The task is to determine at which strain along [111] under uniaxial stress the volume per atom of AlFeCo2 (Heusler) comes to 11.557 Å³ within 0.010 Å³. Each run is an optB88-vdW calculation in VASP. We are restricted to the settings -1.5, -0.75, 0, +0.75 and +1.5 %, and no other runs can be performed.

Our first run is made at 0 %, and it gives 11.463 Å³. So far the value is too low. Since stretching a crystal usually gives it more volume, the next setting should lie on the side that corrects this, and we therefore try +1.5 %, which gives 11.561 Å³. Since this is close enough to the target of 11.557 Å³, no further runs are needed.